## Locating a target volume per atom for AlInAsP (Pmm2) by varying the biaxial strain in the (001) plane

At what biaxial strain in the (001) plane does the volume per atom of AlInAsP (Pmm2) come to 24.530 Å³, within a tolerance of 0.060 Å³? This is settled by calculations at the SevenNet-l3i5 level in SevenNet. Calculations are, however, available only at -4.5, -3, -1.5 and 0 %, so the answer must be drawn from these settings alone.

We begin at 0 %, which gives 24.930 Å³. It is known that stretching a crystal usually gives it more volume. As the result obtained so far is too high, the search moves accordingly to −3 %, where the value is 24.150 Å³. A linear estimate from the last two points places the target near −1.5 %, so the next run is at −1.5 %, the closest setting available. It gives 24.547 Å³. This agrees with the target of 24.530 Å³ to within the tolerance, and the search ends after three runs.